Which of 9 crystals that contain zirconium has a density of states near the Fermi level of 1.199 states/eV per atom, to within 0.020 states/eV per atom? Each candidate is calculated in turn with PBEsol in GPAW 26.7.0.

The candidates and their mean nearest-neighbour distance, taken from earlier calculations, are shown below.

<table>
<tr><th>candidate</th><th>structure</th><th>mean nearest-neighbour distance (Å)</th></tr>
<tr><td>Zr2HfTaSi4</td><td>Pmmm</td><td>2.67</td></tr>
<tr><td>Zr2TiNbN4</td><td>Pmmm</td><td>2.20</td></tr>
<tr><td>Y2ZrNb</td><td>Pmm2</td><td>3.07</td></tr>
<tr><td>Zr2HfAl3Ni3</td><td>Amm2</td><td>2.55</td></tr>
<tr><td>ZrRuPb2O6</td><td>Fm-3m</td><td>2.14</td></tr>
<tr><td>ZrTiSi2Ge2</td><td>F222</td><td>2.63</td></tr>
<tr><td>Zr2SiAs</td><td>Pmn2_1</td><td>2.66</td></tr>
<tr><td>Zr3TiN4</td><td>P4/mmm</td><td>2.18</td></tr>
<tr><td>Zr2V3W4Mo</td><td>Cmm2</td><td>2.61</td></tr>
</table>

In earlier results for crystals that contain zirconium, those with a larger mean nearest-neighbour distance have mostly had a higher density of states near the Fermi level. This trend, which holds for crystals that contain zirconium, is used to guide the choice. First, Zr2V3W4Mo is calculated: 0.968 states/eV per atom. Too low, so Zr2HfTaSi4 is chosen next for its larger mean nearest-neighbour distance of 2.67 Å. Its result is 0.499 states/eV per atom. The result for Zr2HfTaSi4 moved away from the target, against the rule of thumb, so the mean nearest-neighbour distance is not all that counts. As the result is too low, the search moves to a larger mean nearest-neighbour distance, choosing Y2ZrNb (3.07 Å). This gives 1.210 states/eV per atom. That matches the target of 1.199 states/eV per atom, and the search stops after three runs.